Calculations with PBEsol in VASP serve to locate the biaxial strain in its plane at which HfSeO (single layer) reaches a minimum direct gap of 1.655 eV, within 0.006 eV. The available settings were limited to 0, +0.5, +1 and +2 %.

At 0 %, the first run yields 1.619 eV. A value below the target came from the very first run, which used an extreme setting. Only the settings on the opposite side are left, and +1 % is tried next, giving 1.684 eV. A straight line through the last two runs reaches the target at about +0.55 %. The nearest available setting is +0.5 %, which gives 1.652 eV. With this value inside the tolerance, the search stops after three runs.